Which of 12 crystals that contain hafnium has a minimum direct gap of 2.205 eV within 0.200 eV? The minimum direct gap is calculated with PBEsol in CP2K, one candidate at a time.

Previously calculated formation energies of the candidates are given in the table below.

```
candidate              formation energy (eV/atom)
SrHfO3 (Pnma)                               −3.54
ZrHf2TiSe8 (I-42m)                          −1.01
BaSrHfTiO6 (P4_2/mmc)                       −3.37
ZrHf3O8 (C222)                              −3.62
HfO2 (rutile)                               −3.68
Hf2As2S (P-3m1)                             −0.82
Zr3HfO8 (Amm2)                              −3.56
Zr2HfTiO8 (R-3m)                            −3.38
ZrHfO4 (P-4m2)                              −3.61
HfPtGe (half-Heusler)                       −1.02
HfGeO4 (Amm2)                               −2.44
ZrHfSe2O2 (Pmm2)                            −2.23
```

Previous results for crystals that contain hafnium link a higher formation energy mostly to a smaller minimum direct gap, and the choice is based on this.

For the first candidate, HfPtGe, the minimum direct gap is 1.449 eV. Too low. The next candidate has a lower formation energy: ZrHfSe2O2, at −2.23 eV/atom, gives 0.534 eV. Against the rule of thumb, ZrHfSe2O2 moved the result away from the target. The formation energy is evidently not the only factor, and the search goes on. Being too low, the result calls for a lower formation energy. Zr2HfTiO8, with −3.38 eV/atom, gives 2.116 eV. This result is within tolerance of the target, so this is the crystal sought.